## Finding a crystal with a set electron affinity among sheets that contain antimony

The question for this entry: which of 10 sheets that contain antimony has an electron affinity of 3.634 eV, within 0.020 eV? We calculate the electron affinity with PBE0@PBE in GPAW, one candidate at a time. The crystal structures were relaxed beforehand with PBE+D3(BJ), not with the method used for these values. The following table collects the band gap of the candidates from earlier calculations.

```
candidate                                form  band gap (eV)
SbAsTe2S                             3 layers          1.187
BiSb3Te4Se2                      single layer          1.602
BiSbBr6                          single layer          4.007
AgSbBr4                              2 layers          3.393
BiSbI6                           single layer          3.606
BiSbTe2S                         single layer          1.772
Bi3SbTe6                         single layer          1.958
Bi5SbTe9                             2 layers          1.320
Sb2Se3       turned 180°, Se over a deeper Se          0.941
Sb2Te3                               2 layers          1.428
```

For sheets that contain antimony, earlier results show an electron affinity that is mostly smaller where the band gap is larger. We let this guide which candidate to try. First up is Bi3SbTe6, with a result of 3.833 eV. Too high. The next candidate is AgSbBr4, with a larger band gap of 3.393 eV, and it gives 4.054 eV. The value for AgSbBr4 moved the wrong way, which shows that the band gap is not the whole story. We keep going. To bring the value down we choose a larger band gap: BiSbBr6 has 4.007 eV and gives 3.643 eV. That meets the target of 3.634 eV within the tolerance, and the search stops here.